The aim here is to find the share of Se replaced by S at which CdSe (zinc blende) has a volume per atom of 28.4 Å³, give or take 0.2 Å³. Each run uses PBE+D3 in GPAW. The available settings are limited to 0, 25, 50, 75 and 100 %.

We start at 100 %, which gives 25.0 Å³. Run one used an extreme setting, and its value was too low. That leaves settings on one side only, and 50 % comes next, giving 26.6 Å³.

Still not far enough, although the direction was right. At 25 %, the result is 27.5 Å³. Right direction, but still short of the target. The next run is further along, at 0 %, and gives 28.4 Å³. That is within tolerance of the target, so the search stops here after four runs.

For reference, the runs described so far are collected below in the order in which they were made.

| share replaced (%) | volume per atom (Å³) |
|---|---|
| 100 | 25.0 |
| 50 | 26.6 |
| 25 | 27.5 |
| 0 | 28.4 |